Pressure required for a given lattice parameter a in Ba2TaAlSe6 (P4/mmm)

The search determines the pressure at which the lattice parameter a of Ba2TaAlSe6 (P4/mmm) reaches 5.0466 Å to within 0.0040 Å, using SevenNet-0 calculations in SevenNet 0.13.0. Values exist only at 0, 1, 2 and 3 GPa, with no intermediate settings.

Initially, at 2 GPa, the value is 5.0567 Å. With the current value too high, the search moves to 3 GPa, because pressure usually shortens the lattice parameters. This setting gives 5.0342 Å. The target of 5.0466 Å falls between the results of the neighbouring settings 2 GPa and 3 GPa, and the search ends without a setting that meets it. Linear interpolation suggests about 2.4 GPa. Of the two, 2 GPa is closer, with 5.0567 Å.